# Finding the biaxial strain in the (0001) plane that gives SiGe3Sn2 (P3m1) a specified in-plane stress

For SiGe3Sn2 (P3m1), the biaxial strain in the (0001) plane is sought at which the in-plane stress equals 2.118 GPa within a tolerance of 0.200 GPa. The calculations are done with r2SCAN in VASP. Runs are possible at -1.5, -0.75, +0.75 and +1.5 %, and at no intermediate or other setting.

The search begins at +0.75 %, where the result is 1.093 GPa. It is known that more stretching needs more tensile stress. As the value so far is too low, the next setting lies on the side this indicates, and the run at +1.5 % gives 2.131 GPa. The target is thus met within the tolerance, and the search concludes after two runs.